Which pressure gives MgMoN2 (P6_3/mmc) the wanted lattice thermal conductivity at 300 K

Goal: a lattice thermal conductivity at 300 K of 73 W/(m K) for MgMoN2 (P6_3/mmc), within 1 W/(m K), by choice of pressure. The runs are done with PBEsol in VASP. Only the settings 0, 4, 8, 12 and 16 GPa are available for runs.

At 0 GPa, the first calculation yields 55 W/(m K). The first result, taken at an end of the range, was too low. This leaves only one direction open. Running with 4 GPa gives 61 W/(m K).

From the last two runs, a linear estimate gives roughly 12.0 GPa. The nearest setting is 12 GPa, with a result of 73 W/(m K). The result lies within the tolerance, and the target of 73 W/(m K) is met after three runs.

All runs from this section are collected in the following table in the order they were carried out.

```
pressure (GPa),lattice thermal conductivity at 300 K (W/(m K))
0,55
4,61
12,73
```